Crystals that contain oxygen: screening by bulk modulus

This entry searches 17 crystals that contain oxygen for a bulk modulus of 67.57 GPa, allowing a deviation of 5.00 GPa. Each candidate is calculated separately with SevenNet-0 in SevenNet. For each of the candidates, the formation energy is already known from previous calculations and is shown below.

| candidate | formation energy (eV/atom) |
|---|---|
| Zn2In2O5 (P6_3/mmc) | −1.48 |
| Ba3Zr2SnO9 (Cmmm) | −2.94 |
| SrCaTa2O6 (Amm2) | −2.77 |
| Sc2In4O9 (Cm) | −2.17 |
| LuScSi2O7 (C2) | −3.26 |
| Sr2Ir3O8 (R-3m) | −1.46 |
| SmYO2F2 (R3m) | −3.84 |
| MgSiSnO5 (Amm2) | −2.18 |
| AlCuO2 (R3m) | −1.68 |
| Sc4ZnCdO8 (F-43m) | −2.90 |
| Sc2AlCu3O6 (C2/m) | −2.29 |
| MgZnCd3O5 (Cm) | −1.43 |
| Al2Ga2SiO8 (C2/m) | −2.50 |
| Sr4P2O (I4/mmm) | −1.55 |
| Rb2CuAuO2 (C2/m) | −0.93 |
| CaHgSO (P6_3mc) | −1.41 |
| ZrHf3O8 (P1) | −3.54 |

The choice follows a trend seen in earlier results for crystals that contain oxygen, in which a higher formation energy mostly goes with a lower bulk modulus.

1. The first candidate is Sc2In4O9, for which the bulk modulus comes out as 156.74 GPa.
2. As the result exceeds the target, the next candidate should have a higher formation energy. Rb2CuAuO2, with −0.93 eV/atom, gives 20.26 GPa.
3. The last two results, joined by a straight line, suggest a formation energy of about −1.36 eV/atom. Among the candidates not yet calculated, CaHgSO (−1.41 eV/atom) is closest. It gives 68.25 GPa.

This value agrees with the target of 67.57 GPa within the tolerance, so this crystal is the one sought.